Find the shear strain between [110] and [001] for which the minimum direct gap of BP (zinc blende) equals 3.231 eV, within 0.030 eV. The calculations use PBE+D4 and run in VASP. The runs can be done at 0, +1.12, +2.25 and +3.38 %. No other settings are possible.

First, a run at 0 %. This gives 3.437 eV. Since the first run sits at the end of the range and gives a value that is too high, only one direction is open. We try +2.25 %. This gives 3.137 eV. Fit a straight line to the last two points. The target falls at about +1.5 %. So the next run is at +1.12 %. It gives 3.290 eV. Compare the neighbouring settings +1.12 % and +2.25 %. One result lies above 3.231 eV and one below. Neither is within the tolerance, so no setting fits. The nearer result belongs to +1.12 %: 3.290 eV. A straight line between them meets the target at about +1.6 %.